I searched for the strain along [100] under uniaxial stress at which the uniaxial stress of Ba2ZrTiO6 (P4mm) is -4.82 GPa, give or take 0.50 GPa, using PET-MAD-S 1.6 in UPET. Runs are possible at -2, -1, +1 and +2 % and at no setting in between.

Starting at +2 %, the calculation gave 4.86 GPa. With the current value too high, and given that more stretching needs more tensile stress, the sensible next step was +1 %. It produced 2.47 GPa. Going by a straight line through the last two points, about -2.1 % should hit the target. The nearest setting, -2 %, gave -5.05 GPa. With that, the target of -4.82 GPa is met within the tolerance, and the search is done.